Using UPET with PET-MAD-S 1.6, the search determines the biaxial strain in the (0001) plane at which the volume per atom of GaAlN2 (P3m1) equals 11.25 Å³, within a tolerance of 0.05 Å³. No runs can be made between the listed settings, which are -3, -1.5, 0, +1.5 and +3 %.

At −1.5 %, the starting point, the result is 10.66 Å³. The latest result is too low. The next setting is taken from the side indicated by the fact that stretching a crystal usually gives it more volume, so the search proceeds to 0 %, where the value is 10.90 Å³. From the last two points, a linear estimate places the target at roughly +2.2 %. The run at +1.5 %, the closest setting on offer, returns 11.15 Å³. The value approached the target but did not reach it, so the next run is made further along, at +3 %, giving 11.39 Å³. The search ends without a setting that satisfies the tolerance. Its best result comes from +1.5 %, at 11.15 Å³. Since the target of 11.25 Å³ falls between the values for the adjacent settings +1.5 % and +3 %, a linear estimate between them puts the matching setting near +2.1 %.